For TiMoTe2S2 (P-6m2) I looked for the biaxial strain in the (0001) plane that gives a density of 6.11 g/cm³, accepting a deviation of up to 0.01 g/cm³. The calculations were done with LDA in CP2K. The settings open to me are 0, +0.5, +1 and +1.5 %. Nothing in between can be run.

The first run, at 0 %, gives 6.20 g/cm³. The value so far is too high. Since stretching a crystal usually lowers its density, I moved to +1 %, which gave 6.14 g/cm³. From the last two runs, a linear estimate points to about +1.50 %, so I chose +1.5 % as the nearest available setting. It gives 6.11 g/cm³. That is within tolerance, so I stopped there.